We want the pressure at which TiAlIrRu (P4mm) has a volume per atom of 13.293 Å³, to within 0.020 Å³. To find it we run PET-OMat-S+D3(BJ) in UPET 0.3.1 at several settings. Runs are possible only at 0, 3, 6 and 9 GPa.

At 0 GPa the result is 13.761 Å³. The value so far is too high. Since pressure lowers the volume per atom, the next setting to try is 6 GPa, which gives 13.430 Å³. A linear estimate from the last two runs points to about 8.5 GPa. We run at the closest available setting, 9 GPa, and get 13.279 Å³. The result lies within the tolerance, and we stop the search at this point.